Picking a crystal from crystals that contain germanium to match a set effective hole mass

Problem: which of 10 crystals that contain germanium has an effective hole mass of 0.12 mₑ, within 0.03 mₑ? I calculate the effective hole mass with r2SCAN in VASP 6.6.1, one candidate at a time. I took the crystal structures from earlier relaxations with rVV10.

Here is the band gap of each candidate as known from earlier calculations.

| candidate | structure | band gap (eV) |
|---|---|---|
| ScGe2SbTe5 | P3m1 | 0.4 |
| MgGe3O4 | Amm2 | 1.6 |
| Ge4Se3S | Pm | 1.2 |
| MgGeSn2O4 | Pm | 1.3 |
| GeBiSbSe4 | R3m | 0.4 |
| Sc3GeSbSe7 | P3m1 | 1.1 |
| GeBi2Te4 | R3m | 0.4 |
| GeBiSbTe4 | R3m | 0.4 |
| ScGeSnSbSe2S3 | P3m1 | 0.7 |
| Ge2SnPbSe4 | Pm | 1.0 |

I choose using a trend from earlier results for crystals that contain germanium: where the band gap is larger, the effective hole mass is mostly larger as well. First I calculate Ge4Se3S: 0.65 mₑ. The result is above the target. Next I try ScGeSnSbSe2S3, whose band gap is smaller (0.7 eV), and obtain 1.06 mₑ. The result for ScGeSnSbSe2S3 moved away from the target, against the rule of thumb. So the band gap is not all that counts, and I continue the search. To bring the value down I need a smaller band gap, so I calculate ScGe2SbTe5 (0.4 eV) and find 0.12 mₑ. That matches the target of 0.12 mₑ within the tolerance, so I stop here.